# How to set the biaxial strain in the (100) plane so that CdCu2SiTe4 (I-42m) reaches a chosen density

We want the biaxial strain in the (100) plane at which CdCu2SiTe4 (I-42m) has a density of 5.935 g/cm³, give or take 0.010 g/cm³. The runs below use PBEsol in GPAW. For this one, runs can be done at -4.5, -3, -1.5 and 0 % and nowhere in between.

I started at -3 %, which gives 6.082 g/cm³. At this point the result is too high. The physics helps here: stretching a crystal usually lowers its density. So -1.5 % is the sensible next step, and it returns 6.004 g/cm³. A linear estimate from the last two runs says about -0.2 %. So the next run is at 0 %, the nearest available, giving 5.931 g/cm³. So 0 % does it, with 5.931 g/cm³. That took three runs in total.